# Searching films that contain thorium for a given surface energy

The search covers 10 films that contain thorium and seeks a surface energy of 1.080 J/m², within 0.030 J/m². Each step is one PBEsol calculation in the unnamed plane-wave code. From earlier calculations, the candidates have the following mean nearest-neighbour distances:

| candidate | crystal structure | film | mean nearest-neighbour distance (Å) |
|---|---|---|---|
| Th2Cu(101) | I4/mcm | 4.4 Å | 2.7827 |
| Th3LaZn2(110) | Fmm2 | 7.3 Å | 2.9658 |
| ThRhSi3(100) | I4mm | 8.5 Å | 2.4917 |
| ThPd(001) | Pnma | 14.5 Å | 2.8908 |
| Th2CoN3(100) | Immm | 7.0 Å | 2.0661 |
| ThOs2Si2(100) | I4/mmm | 4.2 Å | 2.4770 |
| ThPb(11-20) | R-3m | 5.2 Å | 3.2986 |
| Th3Si2(101) | P4/mbm | 3.6 Å | 2.7664 |
| ThN(001) | rock salt | 5.1 Å | 2.2392 |
| Th2CeO6(001) | Immm | 17.5 Å | 2.3244 |

Earlier results for films that contain thorium show that those with a larger mean nearest-neighbour distance mostly have a lower surface energy. This guides the choice.

For Th3LaZn2(110), the first candidate, the surface energy is 1.265 J/m². Since the value is too high, the next candidate has a larger mean nearest-neighbour distance: ThPb(11-20), with 3.2986 Å. Result: 1.076 J/m². That is the crystal we were looking for, found after two runs.